Target: mean nearest-neighbour distance of 2.581 Å, tolerance 0.040 Å, among 14 crystals of space group I4/mmm. Mean nearest-neighbour distance is computed per candidate, using SevenNet-l3i5 in SevenNet.

Candidates with their known mean atomic mass:

| candidate | mean atomic mass (u) |
|---|---|
| MgIn3 | 92 |
| AgRe4 | 171 |
| Cs2CuF4 | 58 |
| Gd2TeO2 | 95 |
| YFe2Si2 | 51 |
| Al10CuPt4 | 74 |
| Zr3NbO8 | 41 |
| AlCu2 | 51 |
| MgCd2N2 | 55 |
| In4Au | 131 |
| Ba4ZrHf2SnO12 | 65 |
| Zr2GeO6 | 39 |
| Hf2Au | 185 |
| Li4CuF5 | 19 |

For crystals of space group I4/mmm, a higher mean atomic mass has mostly gone with a larger mean nearest-neighbour distance in earlier results. That trend steers the selection. Starting point Cs2CuF4, result 2.320 Å. The result is below target, so MgIn3, with a higher mean atomic mass of 92 u, is next. It gives 3.235 Å. The last two points, joined by a straight line, reach the target at mean atomic mass ≈ 68 u. Next Ba4ZrHf2SnO12 (65 u): 2.272 Å. Line through the last two results: mean atomic mass ≈ 74 u. Nearest candidate left is Al10CuPt4 at 74 u. It gives 2.553 Å. Al10CuPt4 meets the target with 2.553 Å, after four runs.